At which pressure would the band gap of GaBN2 (R3m) come to 2.696 eV, within 0.006 eV? This was determined by PBEsol calculations in VASP 6.6.1. The workflow allowed runs at 0, 5, 10 and 20 GPa and at no other settings.

The search began at 0 GPa, which gave 2.760 eV. A value that was too high came from the first run, which had used the setting at the end of the range. The search therefore continued with 5 GPa on the only side left, and this run gave 2.729 eV. From the last two runs, a linear estimate placed the target near 10.3 GPa. The nearest available setting, 10 GPa, gave 2.697 eV. This met the tolerance, and no further runs were needed. In total, three runs were made.

All runs were recorded in the following table in the sequence in which they were made.

\begin{tabular}{lr}
\hline
pressure (GPa) & band gap (eV) \\
\hline
0 & 2.760 \\
5 & 2.729 \\
10 & 2.697 \\
\hline
\end{tabular}